**Choosing among crystals of space group Pnma to match a set volume per atom**

We want to find, among 12 crystals of space group Pnma, one with a volume per atom of 23.58 Å³, give or take 0.60 Å³. Candidates are calculated one after another with PBE+U in VASP.

We already have the mean atomic mass for all the candidates. It is given in the table below.

```
candidate  mean atomic mass (u)
KVMnO4                    29.85
EuMnSe2                   91.21
GdAlAu2                  144.54
MgFeBO4                   22.14
RbNa2CrO3                 33.06
MnSeO4F                   30.99
Gd2ZnP3                   78.80
Mn2SO4                    29.42
KNiSnO4                   40.07
YNiO3                     39.12
EuGaIn4Au                125.42
Gd3CoGe2                 112.66
```

Among crystals of space group Pnma, a higher mean atomic mass has mostly gone with a larger volume per atom in earlier results. We use this to choose the next candidate.

For MnSeO4F, the first candidate, the calculated volume per atom is 13.93 Å³.

The value falls short of the target, which points to a higher mean atomic mass. The next candidate is Gd3CoGe2, with 112.66 u, giving 23.20 Å³.

That matches the target of 23.58 Å³, and the search stops after two runs.